# Screening of crystals that contain titanium for a specified volume per atom

Which of 11 crystals that contain titanium comes to a volume per atom of 15.186 Å³, within 0.200 Å³, was determined through successive r2SCAN calculations in GPAW 26.7.0, one candidate per run.

Each candidate's mean atomic mass, which is known in advance, appears in the following table.

```
candidate   structure  mean atomic mass (u)
TiCrP           P-62m                    44
NaTi2BiO6      P4/mmm                    42
TiTaNb2Cu4       P4mm                    84
Ti3Mo3C2N4       P3m1                    43
Ti2TaNbRu4     P4/mmm                    97
HfTi2SiC4        P3m1                    44
HfTiNb2Si4         Pm                    66
ZrTiTaAl5      P4/mmm                    57
LaTiSO2        P4/mmm                    50
MgTiSe3            Cm                    62
Ba2TiPbO6        Amm2                    63
```

Among crystals that contain titanium, a higher mean atomic mass has in earlier results mostly gone with a larger volume per atom, which served as a guide in choosing the next candidate.

1. The first candidate is ZrTiTaAl5, whose volume per atom comes out as 16.749 Å³.
2. Too high a value calls for a lower mean atomic mass, so LaTiSO2, with 50 u, follows and gives 15.211 Å³.

The calculation for LaTiSO2 yields 15.211 Å³, in agreement with the target of 15.186 Å³.